Surface energy of CdO (zinc blende) as a function of thickness of a film with (110) faces

We search for the thickness of a film with (110) faces that brings the surface energy of CdO (zinc blende) to 0.992 J/m² ± 0.005 J/m², using PBE+D3 in SIESTA. No settings other than 3.6, 7.3, 10.9 and 14.6 Å can be run.

A first calculation at 14.6 Å returns 1.100 J/m². Since the first run, at the extreme setting, came out too high, the search can only move in one direction. 7.3 Å comes next and gives 1.091 J/m².

The change was in the right direction but too small, so the next run is at 3.6 Å. It gives 0.995 J/m². This is within the tolerance, so the search ends after three runs.